**How a crystal with a target density of states near the Fermi level is picked out from crystals that contain nickel**

Among 10 crystals that contain nickel, the one with a density of states near the Fermi level of 0.320 states/eV per atom is to be found, to within 0.020 states/eV per atom. The candidates are calculated one at a time in VASP 6.6.1 with OFR2. Before the search is started, the known values of mean nearest-neighbour distance for the candidates are listed, taken from earlier calculations.

| candidate | mean nearest-neighbour distance (Å) |
|---|---|
| Hf2Al3Ni (R-3m) | 2.6667 |
| CoNiRuSi6 (P3m1) | 2.3133 |
| NiGe (Pnma) | 2.3203 |
| BaNiCu2 (R3m) | 2.5417 |
| MnNi (CsCl type) | 2.4966 |
| NiBiO3 (Imma) | 2.0323 |
| CoNiPdSi6 (P3m1) | 2.3081 |
| NiTeSe (P3m1) | 2.4625 |
| FeNi (P4/mmm) | 2.4749 |
| InNiSn (half-Heusler) | 2.6577 |

Among crystals that contain nickel, a larger mean nearest-neighbour distance has mostly been found together with a higher density of states near the Fermi level in earlier results. The search is guided by this rule.

The calculation is first made for BaNiCu2, giving 0.559 states/eV per atom. This result is too high, so a crystal with a smaller mean nearest-neighbour distance is chosen next: NiGe, whose mean nearest-neighbour distance is 2.3203 Å. It gives 0.310 states/eV per atom. The target, 0.320 states/eV per atom, is met within the tolerance, so the search ends with this crystal after two runs.